This section looks for the pressure at which the lattice parameter a of HfWMo2N4 (P3m1) comes to 2.899 Å (to within 0.001 Å). The calculations use MACE-MPA-0 in MACE. Only the settings 0, 2.5, 5, 7.5 and 10 GPa are available for calculation.

We begin at 0 GPa, which gives 2.907 Å. The value so far is too high. Since pressure usually shortens the lattice parameters, the next setting to try is 5 GPa, which gives 2.892 Å.

Drawing a straight line through the last two results, we expect the target at about 2.7 GPa. The nearest setting we can use is 2.5 GPa. It gives 2.899 Å. Since this is close enough to 2.899 Å, the search ends at this point.

Taken together, the runs form the table below, arranged in the order in which they were made.

| pressure (GPa) | a (Å) |
|---|---|
| 0 | 2.907 |
| 5 | 2.892 |
| 2.5 | 2.899 |